The goal is to find the shear strain between [001] and [110] at which the minimum direct gap of Zn2CdTe3 (I-4m2) comes to 0.824 eV, give or take 0.005 eV. The tool for this is PBE, run in the unnamed code. The calculations could be run only at 0, +1.5, +3 and +4.5 %.

We start at +3 %. The result is 0.768 eV. So far the value is too low. To learn which way to move, we also run at +4.5 %. That gives 0.724 eV.

Following a straight line through the last two points leads to about +1.1 %. The nearest setting on offer is +1.5 %, and it yields 0.804 eV. The step helped, but it fell short. We go further, to 0 %. There the value is 0.822 eV. That is within the tolerance, so the search ends here.